**A crystal with a set ionisation energy among films with (11-20) faces**

The task is to find a crystal with an ionisation energy of 8.654 eV, within 0.100 eV, among 11 films with (11-20) faces. Calculations run one by one with PBE0@PBE in GPAW. Before these calculations, the geometries were relaxed with PBE.

Earlier calculations give the band gap for every candidate. These values are listed here.

```
candidate,crystal structure,film,band gap (eV)
Cd2TeS(11-20),R3m,8.9 Å,2.754
Sr2ClF3(11-20),R3m,6.3 Å,6.900
SiC(11-20),wurtzite,"6.2 Å, H-capped",5.107
ZnSiN2(11-20),P3m1,9.2 Å,3.180
Al2SbAs(11-20),R3m,10.6 Å,1.734
Al2InSb3(11-20),P3m1,4.5 Å,2.576
AlGaB2N4(11-20),P3m1,4.3 Å,3.534
CsLaNF(11-20),R3m,3.9 Å,2.502
NaHClF(11-20),R3m,8.1 Å,7.053
MgZnSeS(11-20),P3m1,6.0 Å,4.378
BiSb(11-20),R3m,6.7 Å,1.066
```

For films with (11-20) faces, earlier results link band gap and ionisation energy. A larger band gap mostly means a higher ionisation energy. The next candidate is chosen on that basis.

The search starts with Sr2ClF3(11-20), which gives 7.731 eV.

The result is below the target. NaHClF(11-20) has a larger band gap (7.053 eV) and is tried next. It gives 8.713 eV.

This crystal fits. The search is complete after two runs.